### Setting the mean nearest-neighbour distance of WSiC2 (P6_3mc) through the choice of strain along [0001] under uniaxial stress

Using GPAW with PBE, we change the strain along [0001] under uniaxial stress for WSiC2 (P6_3mc) until its mean nearest-neighbour distance lies within 0.001 Å of 1.932 Å. Runs can be done only at -4.5, -3, -1.5 and 0 %.

Starting point: -1.5 %, giving 1.937 Å. So far the result is too high, and stretching a crystal usually moves its atoms apart. The search therefore moves to -3 % and obtains 1.931 Å.

That meets the target 1.932 Å within the tolerance. Search complete after two runs. Between the runs, interpolation gives about -2.75 % for a value of exactly 1.932 Å.